Among 11 crystals that contain germanium, I wanted to find one with a density of 7.957 g/cm³, allowing 0.100 g/cm³. Rather than calculating all of them, I computed the density with SevenNet-l3i5 in SevenNet for one candidate after another. The table below gives the mean atomic mass of every candidate, which was known before the search began.

```
candidate          mean atomic mass (u)
ZnGeN2 (R3m)                      41.51
Si5Ge2SnC4 (Cm)                   37.70
Si3Ge5 (P-43m)                    55.93
RbAgGeF6 (P3m1)                   42.22
Ge2CO6 (C222)                     28.14
EuNi2Ge2 (I4/mmm)                 82.92
Si3Ge3N8 (Pm)                     29.59
Si3Ge2SnN8 (C2)                   32.88
NiPdSiGe (Pmn2_1)                 66.46
Ni4Si3Ge (P2_1)                   48.96
MgGeO3 (R32)                      28.99
```

To choose among the candidates, I rely on a trend seen in earlier results for crystals that contain germanium: where the mean atomic mass is higher, the density is mostly higher as well. The search starts with Si3Ge3N8. Its density is 4.229 g/cm³. As the value is too low, I went on to NiPdSiGe, whose mean atomic mass of 66.46 u is higher. The calculation gives 7.674 g/cm³. This is too low, so I turned to a crystal with a higher mean atomic mass: EuNi2Ge2, whose mean atomic mass is 82.92 u. It gives 7.993 g/cm³. That matches the target of 7.957 g/cm³, and the search among the crystals is complete.